The task is to find, among 9 crystals of the CdI2 type, one whose maximum zone-centre phonon frequency without LO shift is 830 cm⁻¹, within 4 cm⁻¹. Candidates are calculated one after another with optB88-vdW in CP2K 2026.2. The mean atomic mass of each candidate is already known and listed below:

```
candidate  mean atomic mass (u)
GeSe2                     76.86
PtS2                      86.40
ZrS2                      51.78
SnSe2                     92.22
TaSe2                    112.96
TiSe2                     68.60
SiO2                      20.03
HfTe2                    144.56
HfS2                      80.87
```

Earlier results for crystals of the CdI2 type point to a trend. A higher mean atomic mass mostly comes with a lower maximum zone-centre phonon frequency without LO shift, so we pick candidates accordingly. The first candidate is ZrS2, with a maximum zone-centre phonon frequency without LO shift of 318 cm⁻¹. The result is below the target, which points to a crystal with a lower mean atomic mass. For SiO2, with a mean atomic mass of 20.03 u, the value obtained is 828 cm⁻¹. This is the crystal we were looking for, so the search ends here.